# Crystals of three elements screened for effective hole mass

We calculate the effective hole mass of 12 crystals of three elements one after the other with mBJ in VASP 6.6.1, until a value lies within 0.080 mₑ of 0.382 mₑ. All calculations used structures relaxed beforehand with LDA. For each candidate, the band gap is known from earlier calculations:

\begin{tabular}{lrr}
\hline
candidate & structure & band gap (eV) \\
\hline
In3BN4 & Cm & 0.89 \\
Al5GaN6 & P31m & 5.10 \\
Sc3In2N5 & Immm & 1.90 \\
GeSnO3 & Amm2 & 2.64 \\
Hf5SiN8 & I-4 & 2.61 \\
Zn3Te2Se & P3m1 & 1.98 \\
LiAlO2 & R-3m & 8.70 \\
AlGaO3 & R3c & 6.18 \\
Sr3P2O8 & R-3m & 7.63 \\
MgZn4S5 & R3m & 3.95 \\
Hg3SeS2 & P3m1 & 0.34 \\
LiAlS2 & R-3m & 3.55 \\
\hline
\end{tabular}

The search draws on a trend seen earlier for crystals of three elements: a larger band gap mostly comes with a larger effective hole mass. We start with MgZn4S5: 0.685 mₑ. Too high. Next is GeSnO3, whose band gap is smaller at 2.64 eV. Result: 1.394 mₑ. Contrary to the rule of thumb, GeSnO3 lies further from the target than the previous candidate. The band gap evidently does not decide the outcome alone, and the search goes on. To bring the value down, In3BN4 is chosen for its smaller band gap of 0.89 eV. It yields 0.354 mₑ. This value matches the target of 0.382 mₑ within the tolerance, so the search ends with this crystal.